Here 10 crystals that contain gadolinium are checked one at a time for an effective electron mass of 2.691 mₑ, to within 0.080 mₑ, using r2SCAN in the unnamed code. From earlier calculations, we already know the band gap of every candidate. The table lists them.

```
candidate          band gap (eV)
Gd2O3 (Ia-3)               3.803
Gd3GaO6 (R3)               4.261
GdGaO3 (C2/m)              3.645
GdGa3O6 (C2/m)             3.138
GdGa3O6 (R3)               3.466
Gd3GaO6 (Cm)               2.972
Gd2Ti2O7 (Fd-3m)           3.187
Gd3YSc4O12 (Pm)            4.508
GdYSc2O6 (Pmn2_1)          4.604
GdY3Ga4O12 (Pm)            4.762
```

Among crystals that contain gadolinium, a larger band gap has mostly gone with a larger effective electron mass in earlier results. That guides the choice here.

The first candidate is Gd3GaO6 (Cm). Its effective electron mass comes out at 0.433 mₑ.

That is below the target. A crystal with a larger band gap should help, so GdYSc2O6 (4.604 eV) is next, giving 2.675 mₑ.

This is the one. No further candidates are needed.